We seek the strain along [110] under uniaxial stress at which LiMgP (half-Heusler) has a volume per atom of 17.826 Å³, within 0.008 Å³. The calculations use PBEsol in VASP 6.6.1. We can run the calculation at -0.5, 0, +0.5 and +1 %, and at no other setting.

First run: at 0 %, the value is 17.718 Å³. The value so far is too low. We know that stretching a crystal usually gives it more volume. The next setting is therefore +1 %. It gives 17.828 Å³. The result is close enough to 17.826 Å³. No further run is needed.